# Required biaxial strain in the (0001) plane for a given volume per atom of Pt3Ru5 (P-6m2)

Goal: find the biaxial strain in the (0001) plane that brings the volume per atom of Pt3Ru5 (P-6m2) to 14.19 Å³ within 0.04 Å³, using MACE-MPA-0 calculations in MACE. Only the following settings can be run: -2, -1, 0, +1 and +2 %.

The first run, at 0 %, gives 14.56 Å³. It is known that stretching a crystal usually gives it more volume. The value I have is too high, so I stepped to −1 % on the appropriate side and obtained 14.38 Å³. A straight line through the last two runs reaches the target at about −2.1 %. The nearest available setting is −2 %, which gives 14.20 Å³. The result is within tolerance of the target, so no further runs are needed. Total: three runs.